### The biaxial strain in the (100) plane at which SiGe3O8 (P2/m) reaches a chosen density

We look for the biaxial strain in the (100) plane that brings the density of SiGe3O8 (P2/m) to 5.547 g/cm³, allowing a deviation of 0.007 g/cm³. The runs are revTPSS calculations carried out in VASP. Here the available settings are -1, 0, +1 and +2 %, and results exist for no others.

We begin at 0 % and obtain 5.599 g/cm³. As the value we have is too high, we use the fact that stretching a crystal usually lowers its density to decide where to go next. This points to +1 %, for which the calculation gives 5.550 g/cm³. The result agrees with 5.547 g/cm³ to within the tolerance, and no further runs are needed.